## The elastic constant C44 of crystals of space group P-6m2 and a search for a chosen value

This search asks which of 13 crystals of space group P-6m2 reaches an elastic constant C44 of 98 GPa, within 7 GPa. We use PET-OMat-S in UPET 0.3.1 and calculate one candidate at a time.

We begin with what earlier calculations tell us: the mean nearest-neighbour distance of every candidate, shown in the table below.

| candidate | mean nearest-neighbour distance (Å) |
|---|---|
| ZrWB4 | 1.980 |
| Co2AsP | 2.341 |
| Al6NiCu | 2.485 |
| RbTl6Au4 | 3.046 |
| Co2NiRu | 2.498 |
| InNi2Cu | 2.505 |
| Cr5W2N7 | 2.072 |
| GaCu6Sn | 2.608 |
| TaV2N3 | 2.112 |
| LaY2 | 3.595 |
| Nb2CrN3 | 2.176 |
| NbMnFe4 | 2.466 |
| Ca2AgAuP2 | 2.718 |

Our choice was guided by earlier results for crystals of space group P-6m2, which show that those with a larger mean nearest-neighbour distance mostly have a lower elastic constant C44.

The first candidate is Nb2CrN3, and its elastic constant C44 comes out as 112 GPa. This is too high, so we next take a crystal with a larger mean nearest-neighbour distance: Co2AsP, whose mean nearest-neighbour distance is 2.341 Å. It gives 94 GPa. This crystal is therefore the one we set out to find, with 98 GPa as the target, and no further candidates needed checking.